# Finding the thickness of a film with (110) faces that gives Rb2Se (antifluorite) a chosen ionisation energy

At what thickness of a film with (110) faces does Rb2Se (antifluorite) reach an ionisation energy of 3.372 eV, to within 0.003 eV? Calculations with PBE in the unnamed plane-wave code answer this. Only the settings 5.7, 11.5, 17.2 and 23 Å are available for runs.

We start at 11.5 Å, which gives 3.336 eV. The value is too low, but one run alone does not tell us which way to move. A second run at 5.7 Å gives 3.159 eV. The direction was wrong. A run on the other side, at 23 Å, gives 3.372 eV. The result lies within the tolerance, which ends the search after three runs.